### Finding the biaxial strain in the (001) plane that gives TiRu2W (P4/mmm) a wanted density of states near the Fermi level

We want the density of states near the Fermi level of TiRu2W (P4/mmm) to be 0.699 states/eV per atom, within 0.007 states/eV per atom, and vary the biaxial strain in the (001) plane to get there. The calculations use PW91 in FLEUR MaX-R8.1. Structural relaxation was done first, with PBEsol, and the calculations here were run on the resulting structures. The available settings are -3, -1.5, 0, +1.5 and +3 %. Runs at other values are not possible.

At 0 % the result is 0.720 states/eV per atom. The value is above the target. With a single point the direction is not yet known, so we try +1.5 % next and get 0.756 states/eV per atom. Drawing a straight line through the last two points puts the target near -0.9 %. We run at -1.5 %, the closest setting, and get 0.702 states/eV per atom. That is close enough to the target 0.699 states/eV per atom, and the search ends after three runs.